The aim is to find, among 15 crystals of two elements, one with a volume per atom of 22.9 Å³, to within 1.0 Å³. The volume per atom is calculated with SevenNet-l3i5+D3(BJ) in SevenNet, one candidate at a time. Each candidate's mean atomic mass is known in advance:

| candidate | mean atomic mass (u) |
|---|---|
| GeO2 (rutile) | 35 |
| ZnO (wurtzite) | 41 |
| MgF2 (P4_2/mnm) | 21 |
| Nb2O5 (Pmmn) | 38 |
| Ca2As (I4/mmm) | 52 |
| Sb2S3 (Pnma) | 68 |
| Si3N4 (Fd-3m) | 20 |
| K2Se (antifluorite) | 52 |
| AlN (wurtzite) | 20 |
| BeO (P4_2/mnm) | 13 |
| PBr3 (P6_3) | 68 |
| HgS (P6_3mc) | 116 |
| TiO2 (Fd-3m) | 27 |
| SiC (P6_3mc) | 20 |
| SnS2 (CdI2 type) | 61 |

For crystals of two elements, earlier data link a higher mean atomic mass to a larger volume per atom in most cases, and this steers the selection. A first calculation, for Si3N4, gives 8.3 Å³. As the value is below the target, SnS2 is chosen next for its higher mean atomic mass of 61 u. It yields 22.6 Å³. That matches the target of 22.9 Å³ within the tolerance, so this is the crystal looked for, found after two runs.